Among 14 crystals that contain gallium, we look for one whose band gap comes to 1.89 eV, allowing 0.10 eV either way. We calculate the band gap with BLYP in SIESTA 5.4.2, one crystal at a time. The crystal structures used here were relaxed beforehand with a different method, r2SCAN. To guide the search, we can use the mean atomic mass, which is known for all candidates. Here it is:

| candidate | structure | mean atomic mass (u) |
|---|---|---|
| GaInO3 | R-3 | 46.51 |
| GaAlAs2 | R3m | 61.64 |
| Ba2TaGaO6 | Fm-3m | 62.13 |
| Ga3In2N5 | R3m | 50.88 |
| Sc3Al2GaN6 | Cm | 28.55 |
| Sc3Al3Ga2In3BN12 | P3 | 36.61 |
| Sc3Al3GaIn4BN12 | P3 | 38.49 |
| Al3GaIn4N8 | P3m1 | 45.13 |
| Sc3Al3Ga5BN12 | P31m | 30.97 |
| GaIn4As3N8 | P3m1 | 54.11 |
| Al5GaN6 | P4/mmm | 24.06 |
| GaAgRe2 | P4/mmm | 137.50 |
| AlGaAsP | Pmm2 | 50.65 |
| Sc3Al3Ga3In2BN12 | P3 | 34.73 |

Among crystals that contain gallium, a higher mean atomic mass mostly goes together with a smaller band gap, as earlier results show. This gives us a useful hint for choosing the next candidate. Our first choice is Sc3Al2GaN6, and the calculation gives 2.38 eV. Since the value exceeds the target, the next candidate should have a higher mean atomic mass. The calculation for Al3GaIn4N8, whose mean atomic mass is 45.13 u, gives 0.75 eV. A linear estimate from the last two results suggests a mean atomic mass of about 33.53 u. Among the crystals still left, Sc3Al3Ga3In2BN12 is nearest, at 34.73 u. Its result is 1.91 eV. That is within the tolerance, which means we have found the crystal we wanted.